## Tuning the mean nearest-neighbour distance of MoTe2 (single layer) through the share of Mo replaced by W

For MoTe2 (single layer), the goal is a mean nearest-neighbour distance of 2.7302 Å within 0.0009 Å, and PBEsol calculations in VASP 6.6.1 are used to find the share of Mo replaced by W that achieves it. Because the runs could be performed only at 0, 25, 50, 75 and 100 %, the search for the wanted value is restricted to these settings.

We begin at 25 %, which yields 2.7207 Å. The value is too low. Because one run cannot indicate the direction, a second one at 50 % is needed, and it gives 2.7257 Å. A linear estimate from the last two runs points to about 73 %, so we run at 75 %, the closest available setting, and obtain 2.7285 Å. A straight line through the last two runs reaches the target at about 90 %. The nearest available setting is 100 %, which gives 2.7331 Å. The search ended without a match. The target of 2.7302 Å lies between the results for 75 % and 100 %, which are adjacent among the available settings, yet both miss it by more than the tolerance. The nearest result is 2.7285 Å, for 75 %, and linear interpolation places the target at about 84 %.